Setting the pressure to match a wanted volume per atom for ThFe2 (cubic Laves)

We want to find the pressure at which ThFe2 (cubic Laves) has a volume per atom of 16.5 Å³, give or take 0.1 Å³. The runs use r2SCAN in the unnamed plane-wave code. Only the following settings are available for runs: 0, 3, 6, 9 and 12 GPa.

Running at 0 GPa first, we obtain 17.4 Å³.
Running 6 GPa next gives 16.5 Å³. This setting was chosen because the value was too high and pressure lowers the volume per atom.
Since the value is within the tolerance, the workflow stops at this point.